This section determines, by PET-OMat-S+D3(BJ) calculations in UPET 0.3.1, the biaxial strain in the (0001) plane for which the density of Zn2TeSe (P3m1) is 5.419 g/cm³, within 0.010 g/cm³. Calculations can be carried out only at the following settings: 0, +1, +2 and +3 %.

Starting at +3 %, the calculation gives 5.269 g/cm³. At this stage the result was too low. It is known that stretching a crystal usually lowers its density. Accordingly, the search moved to +2 %, where the calculated value was 5.345 g/cm³. Drawing a straight line through the two latest results gives about +1.0 % for the target. The run is made at +1 %, the nearest available setting, and yields 5.421 g/cm³. As this is within the tolerance of the target value, no further runs were made. The search required three runs.